Here the question is which of 10 crystals of space group P-43m that contain sulfur reaches a band gap of 1.296 eV, within 0.050 eV. The candidates are calculated with PBE in Quantum ESPRESSO, one at a time. Each candidate's mean nearest-neighbour distance has been calculated before, and the values are summarised below.

```
candidate  mean nearest-neighbour distance (Å)
Li4SO                                   1.8592
Zn4Se3S                                 2.4184
Cu4SO                                   1.9106
Zn4TeS3                                 2.4174
Hg4SeS3                                 2.6164
Zn4SeS3                                 2.3768
Zn4SO3                                  2.0631
Sc3BePS4                                2.3014
Zr3HfS8                                 2.5488
Cd4SeS3                                 2.5892
```

The choice is guided by earlier results for crystals of space group P-43m that contain sulfur. In these, a larger mean nearest-neighbour distance mostly comes with a smaller band gap.

Our first choice is Zn4TeS3, and its band gap turns out to be 1.209 eV.

That is too low, so the next candidate should have a smaller mean nearest-neighbour distance: Sc3BePS4, at 2.3014 Å. It gives 1.316 eV.

That is close enough to 1.296 eV, and the search ends with this crystal.